This search seeks the biaxial strain in the (001) plane for which K2Ag2TeSe (P4mm) has a density of 4.98 g/cm³, with a tolerance of 0.01 g/cm³. Each run is a PBEsol calculation performed in VASP 6.6.1. Within this study, a crystal can be evaluated at -1, 0, +1 and +2 % only.

A first calculation is made at 0 % and returns 5.09 g/cm³. So far the value is too high. It is known that stretching a crystal usually lowers its density. The search therefore moves to +1 %, and the result is 5.03 g/cm³. A linear estimate from the two latest runs gives approximately +1.8 %. The nearest available setting is +2 %, where the result is 4.98 g/cm³. This is within the tolerance around the target, and no further runs are needed. The search required three runs in total.